You wanted to know at which share of Mg replaced by Zn MgF2 (rutile) has a Grüneisen parameter of 0.812, to within 0.009. I ran PBEsol in VASP at several settings to find out. For the setting itself, the options are limited to 0, 25, 50, 75 and 100 %.

At 0 %, the first result was 0.984.

After the first result came back too high at an end of the range, the search could only go one way. 25 % was next in line and returned 0.958.

Since the last step moved toward the target without reaching it, I continued to 50 % and got 0.903.

The last two runs, joined by a straight line, point to roughly 91 %. I used 100 %, the closest available, and it gave 0.809.

With that, the target of 0.812 is met within the tolerance, and the search is done.